I search 12 crystals that contain tantalum for a density of 9.7 g/cm³, within 0.3 g/cm³, calculating each candidate in turn with MACE-MPA-0 in MACE.

I start from the known mean atomic mass of the candidates, listed here.

| candidate | structure | mean atomic mass (u) |
|---|---|---|
| Ta3CN2 | P6_3/mmc | 97 |
| Ta3Si5Ge | C2 | 84 |
| HfTa2NbC4 | R3m | 85 |
| HfTa7C5 | R3m | 116 |
| Li2TaNbO6 | P4/mmm | 38 |
| Ta3Nb3Sn2 | Pmm2 | 132 |
| Y2TaNbO8 | C2 | 48 |
| TaNb3C4 | P-6m2 | 63 |
| TaS | I4_1md | 107 |
| SrMgTaAlO6 | F-43m | 42 |
| TaNbV3Mn | R3m | 80 |
| KLiTa2O6 | R3 | 50 |

Among crystals that contain tantalum, a higher mean atomic mass has mostly gone with a higher density in earlier results, and this guides my choice.

1. The first candidate is Li2TaNbO6, with a density of 5.1 g/cm³.
2. Too low, so I move to a higher mean atomic mass and pick TaNbV3Mn (80 u). The result is 9.0 g/cm³.
3. The straight line through the last two results crosses the target at a mean atomic mass near 88 u. The nearest candidate still open is HfTa2NbC4, with 85 u, and its result is 12.3 g/cm³.
4. Too high, so I move to a lower mean atomic mass and pick Ta3Si5Ge (84 u). The result is 9.5 g/cm³.

That matches the target of 9.7 g/cm³ within the tolerance, and I stop after four runs.